# The lattice parameter b of TaAs2 (C2/m) as a function of share of As replaced by P

I looked for the share of As replaced by P at which TaAs2 (C2/m) has a lattice parameter b of 3.3687 Å, allowing 0.0007 Å either way, and used PBEsol in GPAW for every run. Runs can be done at 0, 4.17, 8.33 and 12.5 % and at no other setting.

I started at 4.17 %, which gave 3.3708 Å.

The value is too high, and one run alone does not show the direction. A second run at 0 % gave 3.3735 Å.

The last two runs put the target at about 7.4 % on a straight line. At 8.33 %, the nearest available setting, I got 3.3674 Å.

No setting met the tolerance. The target of 3.3687 Å lies between the results for 4.17 % and 8.33 %, which are neighbouring settings, but neither result is close enough. The closer of the two is 8.33 %, at 3.3674 Å. A straight line between the two results reaches the target at about 6.7 %.